Which of 13 crystals of space group I4/m has a formation energy of -2.901 eV/atom, within 0.100 eV/atom? The formation energy is calculated with MACE-MPA-0 in MACE, one candidate at a time. Earlier calculations give the following mean nearest-neighbour distance for each of the candidates.

| candidate | mean nearest-neighbour distance (Å) |
|---|---|
| Sr2ScSbO6 | 2.142 |
| Al4Co | 2.646 |
| BaTiO3 | 1.997 |
| Sc4InN5 | 2.214 |
| Sr2ZrPbO6 | 2.218 |
| Ti5CN4 | 2.112 |
| Lu2ScAlO6 | 1.976 |
| LaLu2AlO6 | 2.009 |
| La6In8ICl | 3.040 |
| Lu2TiAlO6 | 1.962 |
| RuSnPb2O6 | 2.147 |
| Sr2YSbO6 | 2.158 |
| Tl2Te5 | 2.978 |

Earlier results for crystals of space group I4/m show that those with a larger mean nearest-neighbour distance mostly have a higher formation energy. This guides the choice of the next candidate.

For the first candidate, Sr2ZrPbO6, the calculated formation energy is -2.626 eV/atom. With the value too high, a candidate with a smaller mean nearest-neighbour distance follows. Sr2ScSbO6, whose mean nearest-neighbour distance is 2.142 Å, gives -2.862 eV/atom. The search ends here, as this crystal is the one that was looked for.